Which of these 14 films with (11-20) faces that contain arsenic comes to an electron affinity of 3.89 eV, within 0.08 eV? Each is calculated in turn with HSE06@PBE using GPAW. A relaxation with PBEsol preceded these calculations and fixed the structures. The table lists the band gap of every candidate, taken from earlier calculations.

| candidate | crystal structure | film | band gap (eV) |
|---|---|---|---|
| AlAs(11-20) | wurtzite | 10.0 Å | 2.205 |
| LiInAsCl(11-20) | R3m | 8.4 Å | 2.327 |
| Al2AsP(11-20) | P3m1 | 3.9 Å | 2.854 |
| Al2GaAsP2(11-20) | P3m1 | 3.9 Å | 2.726 |
| KMgAs(11-20) | P6_3mc | 8.9 Å | 1.210 |
| AlInAs2(11-20) | R3m | 6.2 Å | 0.925 |
| Al2SbAs(11-20) | P3m1 | 8.4 Å | 1.862 |
| In3AsP2(11-20) | P3m1 | 8.4 Å | 1.744 |
| AlInAsP(11-20) | P3m1 | 6.1 Å | 1.489 |
| AlGa2AsP2(11-20) | P3m1 | 3.9 Å | 2.571 |
| K2Be2AsP(11-20) | P-6m2 | 5.7 Å | 2.167 |
| GaAs(11-20) | wurtzite | 6.0 Å | 1.433 |
| Al2Ga4Sb3As3(11-20) | – | 8 Å, Sb at the surface | 1.043 |
| Ga2AsP(11-20) | R3m | 3.9 Å | 2.383 |

Earlier results for films with (11-20) faces that contain arsenic show that those with a larger band gap mostly have a smaller electron affinity. This guides the choice among the candidates. Starting with KMgAs(11-20), we obtain an electron affinity of 1.88 eV. The last value is too low. A smaller band gap points to AlInAs2(11-20), at 0.925 eV, which gives 4.56 eV. Based on a straight line through the last two values, the target lies at a band gap of approximately 0.996 eV. The closest candidate not yet calculated is Al2Ga4Sb3As3(11-20), at 1.043 eV, and its result is 3.79 eV. No crystal meeting the condition was found in three runs. Taken together with the guiding rule, the results narrow the wanted band gap to the interval between 0.925 eV and 1.043 eV. The untried candidates all lie outside it, so the search ends. The closest value obtained was 3.79 eV, for Al2Ga4Sb3As3(11-20).